Here I determine, with rSCAN calculations in VASP 6.6.1, the thickness of a film with (10-10) faces at which InN (wurtzite) has a band gap of 0.480 eV within 0.020 eV. I used structures that had been relaxed beforehand with PBE. Only the settings 6.2, 9.3, 12.4 and 15.5 Å can be calculated here.

The run at 6.2 Å comes first and gives 0.778 eV. At the extreme setting used first, the computed value is too high. The remaining settings lie on a single side, and 12.4 Å is taken next. It gives 0.350 eV. I next take 9.3 Å, between 6.2 Å and 12.4 Å, since the target lies between their results. This gives 0.476 eV. This is within the tolerance, so I stopped after three runs.